Which of 13 crystals that contain cobalt has a formation energy of -0.230 eV/atom, within 0.050 eV/atom? The formation energy was calculated with r2SCAN in VASP, one candidate at a time.

The table lists the mean nearest-neighbour distance of the candidates, as obtained in earlier calculations.

```json
[
  {"candidate": "YFeCo", "structure": "Imma", "mean nearest-neighbour distance (Å)": 2.6737},
  {"candidate": "CoPd2W2Si4", "structure": "P3m1", "mean nearest-neighbour distance (Å)": 2.3918},
  {"candidate": "NbCo2", "structure": "cubic Laves", "mean nearest-neighbour distance (Å)": 2.4940},
  {"candidate": "CoGe2", "structure": "Cmce", "mean nearest-neighbour distance (Å)": 2.4477},
  {"candidate": "CoNi3Si3Ge", "structure": "Pm", "mean nearest-neighbour distance (Å)": 2.2700},
  {"candidate": "AlCo5Si4", "structure": "P4/mmm", "mean nearest-neighbour distance (Å)": 2.3687},
  {"candidate": "InCoAgAu", "structure": "F-43m", "mean nearest-neighbour distance (Å)": 2.8067},
  {"candidate": "TaCo3Ru3Mo", "structure": "P4mm", "mean nearest-neighbour distance (Å)": 2.5850},
  {"candidate": "Ti2TaCo3", "structure": "Cm", "mean nearest-neighbour distance (Å)": 2.4555},
  {"candidate": "CoCO3", "structure": "R-3c", "mean nearest-neighbour distance (Å)": 1.4520},
  {"candidate": "MnCo2Ge", "structure": "Heusler", "mean nearest-neighbour distance (Å)": 2.4627},
  {"candidate": "Co2CuPtO4", "structure": "P2/c", "mean nearest-neighbour distance (Å)": 1.9057},
  {"candidate": "CoPtW2", "structure": "Pmm2", "mean nearest-neighbour distance (Å)": 2.6834}
]
```

The choice is guided by earlier results for crystals that contain cobalt. In these, crystals with a larger mean nearest-neighbour distance mostly also have a higher formation energy.

First in line is CoCO3. Its formation energy is -1.421 eV/atom. The result lies below the target. We therefore moved to a larger mean nearest-neighbour distance and tried AlCo5Si4 (2.3687 Å), which gives -0.447 eV/atom. A straight line through the last two results puts the target at a mean nearest-neighbour distance of about 2.5729 Å. Of the crystals left, TaCo3Ru3Mo comes nearest (2.5850 Å), and it gives -0.002 eV/atom. A straight-line estimate through the last two results lands at a mean nearest-neighbour distance of about 2.4742 Å. Since MnCo2Ge, at 2.4627 Å, is closest among the rest, it was run next and gave -0.308 eV/atom. The last two results, joined by a straight line, suggest a mean nearest-neighbour distance of about 2.4939 Å. The nearest candidate still available is NbCo2 at 2.4940 Å. It gives -0.002 eV/atom. After five runs, the search stops without a match. Going by the results so far and the rule that guided the search, the crystal we want should have a mean nearest-neighbour distance between 2.4627 Å and 2.4940 Å, but none of the candidates not yet computed falls in that range. The closest result came from MnCo2Ge, at -0.308 eV/atom.